This search goes through 10 crystals that contain strontium, one at a time, until one shows a band gap of 1.867 eV within 0.100 eV. Method: PW91 in ABINIT 10.8.3. Relaxation was done separately, with PBE, ahead of these calculations.

Candidates with their known mean atomic mass:

| candidate | structure | mean atomic mass (u) |
|---|---|---|
| SrY2SnO6 | R32 | 48.0 |
| SrZrO3 | cubic perovskite | 45.4 |
| SrAg4TeC | R3m | 94.1 |
| Sr2TiSnO6 | P4/mmm | 43.8 |
| Sr2BrN | R-3m | 67.3 |
| SrSc2HfO6 | P4/mmm | 45.2 |
| SrZrO3 | Amm2 | 45.4 |
| SrAgBi | P6_3/mmc | 134.8 |
| SrAu4TeC | R3m | 145.0 |
| SrZrO3 | R3m | 45.4 |

The choice follows earlier results for crystals that contain strontium: those with a higher mean atomic mass mostly have a smaller band gap.

SrAgBi is calculated first and gives 0.000 eV. To raise the result, the next crystal has a lower mean atomic mass: SrAg4TeC, at 94.1 u. Its calculation gives 0.000 eV. That is below the target, so the next candidate should have a lower mean atomic mass: Sr2TiSnO6, whose mean atomic mass is 43.8 u. It gives 1.916 eV. That matches the target of 1.867 eV within the tolerance. Search done after three runs.